## Searching crystals that contain silicon for a chosen band gap

Using PBEsol in GPAW, we search 13 crystals that contain silicon for one with a band gap of 6.00 eV, allowing a deviation of 0.20 eV. Candidates are calculated one at a time. Before these calculations, the structures had been relaxed with another method, r2SCAN.

Here are the candidates with their mean atomic mass, which is known in advance.

<table>
<tr><th>candidate</th><th>structure</th><th>mean atomic mass (u)</th></tr>
<tr><td>SiO2</td><td>P6_222</td><td>20</td></tr>
<tr><td>Si5Sn</td><td>I-4m2</td><td>43</td></tr>
<tr><td>SiGe</td><td>P-6m2</td><td>50</td></tr>
<tr><td>SiGe</td><td>Ama2</td><td>50</td></tr>
<tr><td>SiGe2Pb</td><td>P-4m2</td><td>95</td></tr>
<tr><td>SiS2</td><td>I-42d</td><td>31</td></tr>
<tr><td>Ti5SiN8</td><td>F-43m</td><td>27</td></tr>
<tr><td>SiGe4SnPb2</td><td>Amm2</td><td>106</td></tr>
<tr><td>PdPtSi2</td><td>Pmc2_1</td><td>89</td></tr>
<tr><td>Si3GeO8</td><td>Pmmm</td><td>24</td></tr>
<tr><td>NbMoSi2Ge2</td><td>Pm</td><td>65</td></tr>
<tr><td>Si5GeSn2</td><td>P3m1</td><td>56</td></tr>
<tr><td>Si5Sn3</td><td>P-43m</td><td>62</td></tr>
</table>

For crystals that contain silicon, a higher mean atomic mass has mostly gone together with a smaller band gap in earlier results, and this helps us decide which candidate to try.

The first candidate is SiGe (P-6m2), with a band gap of 0.33 eV. The value lies below the target. We therefore choose a crystal with a lower mean atomic mass, namely SiO2 (20 u), which gives 5.90 eV. With a result this close to 6.00 eV, this crystal is the answer, found after two runs.